Here 12 crystals that contain nickel are screened for a volume per atom of 13.597 Å³, with a tolerance of 0.300 Å³, by calculating one candidate after the other with PET-OMat-S+D3(BJ) in UPET.

The table below gives the mean atomic mass of each candidate, which is already available.

| candidate | structure | mean atomic mass (u) |
|---|---|---|
| TiNiGe | Pnma | 59.7 |
| HfNiSn | half-Heusler | 118.6 |
| KNiF3 | cubic perovskite | 31.0 |
| ZrHfNi2Sn2 | R3m | 104.1 |
| NiH12C12N2Cl4 | P-1 | 12.4 |
| Na2AlNiF7 | Imma | 24.1 |
| NiCl2 | R-3m | 43.2 |
| LuNiSb | half-Heusler | 118.5 |
| Ti2GaNi2P | R3m | 52.3 |
| KNaNiF4 | I4mm | 28.1 |
| Ti2InNi2P | R3m | 59.8 |
| K2SrNiN6O12 | Fm-3 | 22.8 |

Earlier results for crystals that contain nickel show that those with a higher mean atomic mass mostly have a larger volume per atom, which helps guide the choice of the next candidate.

1. For the first candidate, Ti2InNi2P, the calculated volume per atom is 15.132 Å³.
2. As the result lies above the target, the search continues with NiCl2, where the mean atomic mass is lower at 43.2 u, and obtains 19.369 Å³.
3. For NiCl2 the value went the wrong way despite the rule of thumb, which shows that the mean atomic mass alone does not decide the outcome. Even so, the search goes on. Being too high, this calls for a candidate with a mean atomic mass that is lower. NiH12C12N2Cl4, at 12.4 u, gives 11.194 Å³.
4. Following a linear estimate based on the last two results, a mean atomic mass near 21.5 u should hit the target. Among the candidates left, K2SrNiN6O12 (22.8 u) is nearest and gives 13.414 Å³.

This is the one we were after, which ends the search after four runs.